For 10 crystals of space group P-3m1, the density is computed one by one with PBEsol using VASP, until a value of 8.2 g/cm³ within 0.1 g/cm³ is found.

For each candidate, the mean atomic mass is available in advance, as shown below.

```
candidate   mean atomic mass (u)
Zr4Nb2C3N3                 52.40
CrCoTe2                    91.53
BaSr2Zr3O9                 48.68
Bi2SbSe3                  129.44
BaSi2                      64.50
SrLa2Sn3O9                 57.70
ScAl3Ni2                   40.55
In2AuSb3                  131.98
Ca2Zn5Ni5                  58.38
TiAl2Pd3                   70.18
```

Earlier results for crystals of space group P-3m1 show that a higher mean atomic mass mostly goes with a higher density. This is used to guide the choice of candidates.

The first candidate is In2AuSb3, and its density comes out as 8.4 g/cm³. Too high a value calls for a lower mean atomic mass, and Bi2SbSe3, with 129.44 u, is calculated next, yielding 8.2 g/cm³. The search is ended here, since this crystal is the one sought. It was found after two runs.